For Na2Bi2SO3 (Imm2), the pressure is sought at which the lattice parameter a comes to 4.7375 Å, with a tolerance of 0.0030 Å. Each run is a PBE calculation in SIESTA. Calculations are available only at 0, 1, 2 and 4 GPa.

The initial run is made at 4 GPa and gives 4.7094 Å.

So far the value is too low. It is known that pressure usually shortens the lattice parameters. The next run accordingly used 1 GPa and obtained 4.7554 Å.

From a linear estimate through the last two points, the target lies at about 2.2 GPa. The next run therefore uses 2 GPa and gives 4.7368 Å.

The result is close enough to 4.7375 Å to lie within the tolerance, so the search stops here.